Using vdW-DF-C09 in SIESTA 5.4.2, candidates from 10 crystals that contain titanium are calculated one after another until one has a density of states near the Fermi level of 0.66 states/eV per atom, within 0.03 states/eV per atom.

For each candidate, the mean nearest-neighbour distance from earlier calculations is as follows.

```
candidate   structure  mean nearest-neighbour distance (Å)
Ti5C2N3          R-3m                                 2.12
TiNi2Sn       Heusler                                 2.62
Ti2FeTe3Se         Cm                                 2.61
TiRh        CsCl type                                 2.67
TiSe        NiAs type                                 2.60
TiSn        NiAs type                                 2.80
HfTiMoN3         Imm2                                 2.14
ZrTiGe2          Cmmm                                 2.65
Ti5AlSiC3         R3m                                 2.23
TiAlNi6          Pmm2                                 2.48
```

Earlier results show a pattern for crystals that contain titanium. Those with a larger mean nearest-neighbour distance mostly also have a higher density of states near the Fermi level, which guides the next pick.

The search starts with TiSe, which gives 0.62 states/eV per atom. Below the target. A larger mean nearest-neighbour distance is tried with TiNi2Sn (2.62 Å), which gives 0.66 states/eV per atom. TiNi2Sn meets the target with 0.66 states/eV per atom, after two runs.